### On the biaxial strain in the (0001) plane required for a prescribed minimum direct gap of SrCa2F6 (P-3m1)

We determine the biaxial strain in the (0001) plane at which the minimum direct gap of SrCa2F6 (P-3m1) reaches 8.18 eV to within 0.01 eV, using r2SCAN calculations performed with the unnamed plane-wave code. All calculations were performed on structures previously relaxed at the PBEsol level. The set of settings at which runs were possible comprises -3.6, -2.4, -1.2 and 0 % and no others.

The search starts at −1.2 % and returns 8.11 eV. The first value is below the target, and a single point cannot show the trend. A run at −3.6 % therefore follows, giving 8.23 eV.

From a linear estimate through the last two points, the target is expected near −2.6 %. We therefore run at −2.4 %, the closest available setting, and obtain 8.18 eV. The value thus meets the target of 8.18 eV within the stated tolerance, and the search ends here after three runs.